There are 12 crystals of four elements to choose from, and the goal is a formation energy of −0.5347 eV/atom within 0.0600 eV/atom. Candidates are calculated in turn with PBE in VASP.

Every candidate has a known mean atomic mass, shown in the following table.

| candidate | mean atomic mass (u) |
|---|---|
| NiSnP2O8 (C2/m) | 30.61 |
| La2In6FeSn2 (P4/mmm) | 114.55 |
| MgCuSbBr (P4/mmm) | 72.38 |
| Li2Co12As3P4 (P-6) | 50.94 |
| Sn4Te2SeS (P2/m) | 105.13 |
| ZrTi2Mo2N5 (C2/m) | 44.89 |
| BaCaRu2O6 (I-42m) | 47.55 |
| CdSiGe2S5 (Cm) | 49.56 |
| Al4SbAs2P (P-42m) | 51.31 |
| NiPtIr3Si5 (P4mm) | 97.09 |
| LiCe2ZnIn2 (P-6m2) | 97.03 |
| TiCoPt2Si4 (Pm) | 76.16 |

Among crystals of four elements, a higher mean atomic mass has mostly gone with a higher formation energy in earlier results, so the next candidate is chosen accordingly.

The first candidate is LiCe2ZnIn2, with a formation energy of −0.2964 eV/atom. The last result lies above the target. Going to a lower mean atomic mass, the choice is TiCoPt2Si4 with 76.16 u, giving −0.5465 eV/atom. With this result inside the tolerance, the search is complete after two runs.